## Al2Ga2BP5 (R3m): search over strain along [11-20] under uniaxial stress for a target density

Calculations with PBE in VASP were used to find the strain along [11-20] under uniaxial stress that brought the density of Al2Ga2BP5 (R3m) to 3.157 g/cm³, within 0.004 g/cm³. Runs were possible only at -4.5, -3, -1.5 and 0 %.

A first calculation at −4.5 % gave 3.210 g/cm³. So far the result was too high. It is known that stretching a crystal usually lowers its density. On that basis −3 % was chosen next. It gave 3.182 g/cm³. The last two results, joined by a straight line, put the target near −1.7 %. The next run was at −1.5 %, the closest available, and gave 3.155 g/cm³. That met the target within the tolerance. The search was closed after three runs.